## Screening crystals of space group P4/mmm by longitudinal speed of sound

Which of 11 crystals of space group P4/mmm has a longitudinal speed of sound of 4.6 km/s, within 0.1 km/s? We calculate the longitudinal speed of sound for one candidate at a time, with PET-MAD-S 1.6 in UPET.

The table below shows the mean nearest-neighbour distance for each candidate, taken from earlier calculations.

\begin{tabular}{lr}
\hline
candidate & mean nearest-neighbour distance (Å) \\
\hline
NbW3 & 2.774 \\
ZrHfSi2 & 2.674 \\
GeSnTeS & 2.943 \\
In2Ru & 2.749 \\
Pt5SnPb & 2.814 \\
HgPbS2 & 2.884 \\
K2TaSbO6 & 2.153 \\
LaYP2 & 2.938 \\
LaPt2Sn & 3.040 \\
ZrNbN2 & 2.256 \\
TaAlRu2 & 2.669 \\
\hline
\end{tabular}

We draw on earlier results for crystals of space group P4/mmm. In these, a larger mean nearest-neighbour distance mostly means a lower longitudinal speed of sound. That steers the choice.

First we calculate ZrHfSi2. We get 5.1 km/s. The result lies above the target. The next candidate needs a larger mean nearest-neighbour distance. We take NbW3 (2.774 Å) and get 4.6 km/s. So this crystal is the one we want. The search ends.